This section searches 11 crystals that contain lanthanum for one with a maximum atomic spin moment of 1.319 μB, to within 0.100 μB. Candidates are calculated one at a time with LDA in VASP. The crystal structures were not relaxed with the method used for the properties but, in a preceding step, with PBE. The density of states near the Fermi level of each candidate, known from earlier calculations, is listed in the table below.

\begin{tabular}{lr}
\hline
candidate & DOS within 0.2 eV of the Fermi level (states/eV per atom) \\
\hline
LaCoSi (P4/nmm) & 0.628 \\
La2TiFeO6 (P4/mmm) & 0.355 \\
La2AlRuO6 (P4/mmm) & 0.377 \\
NaLaVO4 (I4mm) & 0.501 \\
La2CoSnO6 (Fm-3m) & 0.196 \\
LaCrGe3 (P6\_3/mmc) & 0.392 \\
NaLaRu2O6 (P4/mmm) & 0.738 \\
KLaRu2O6 (P4/mmm) & 0.741 \\
LaMnO3 (cubic perovskite) & 0.256 \\
RbLaRu2O6 (P4/mmm) & 0.728 \\
LaTiO3 (P3m1) & 0.636 \\
\hline
\end{tabular}

Among crystals that contain lanthanum, earlier results show that those with a higher density of states near the Fermi level mostly have a smaller maximum atomic spin moment. This trend guided the choice of candidates.

1. The search begins with KLaRu2O6, for which the calculation gives 0.000 μB.
2. Since the result lies below the target, the next candidate should have a lower density of states near the Fermi level. This is NaLaVO4, with 0.501 states/eV per atom, and its calculation gives 0.652 μB.
3. A linear estimate from the two most recent results places the target near a density of states near the Fermi level of 0.255 states/eV per atom. Among the crystals left, LaMnO3, with 0.256 states/eV per atom, is closest and yields 3.080 μB.
4. A straight line through the last two results puts the target at a density of states near the Fermi level of about 0.434 states/eV per atom. Of the remaining candidates, LaCrGe3 comes nearest, with 0.392 states/eV per atom, and it gives 1.386 μB.

This crystal is therefore the one that was sought, found after four runs.